At which share of In replaced by Al does the formation energy of GaIn2Sb3 (Cc) reach -0.2222 eV/atom, within 0.0004 eV/atom? This section answers the question with r2SCAN calculations in VASP. Calculations are available only at 0, 25, 50, 75 and 100 %.

A first calculation at 0 % yields -0.2212 eV/atom.

A value that is too high at the extreme setting of the range leaves only one direction open. The search continued with 25 % and obtained -0.2221 eV/atom.

The value falls within the tolerance, which ends the search after two runs.